Search among 12 crystals with the cubic perovskite structure for a Young's modulus of 184 GPa (tolerance 10 GPa). Each candidate run separately, MACE-MPA-0 in MACE 0.3.16. Earlier calculations give the following formation energy for the candidates.

| candidate | formation energy (eV/atom) |
|---|---|
| ScAgO3 | -0.86 |
| GdTiO3 | -3.20 |
| SrHfSe3 | -1.45 |
| BaSiO3 | -2.58 |
| CaSiO3 | -2.94 |
| TiInO3 | -2.20 |
| SrNbO3 | -2.91 |
| SrSiO3 | -2.87 |
| SrSnO3 | -2.34 |
| CaSnO3 | -2.23 |
| BaZrO3 | -3.38 |
| BaSnO3 | -2.33 |

Previous results for crystals with the cubic perovskite structure: higher formation energy, mostly lower Young's modulus. Used to order the candidates. Start with CaSnO3: 210 GPa. Above target, so higher formation energy next: TiInO3, formation energy -2.20 eV/atom, gives 189 GPa. This is the crystal sought. Search closed.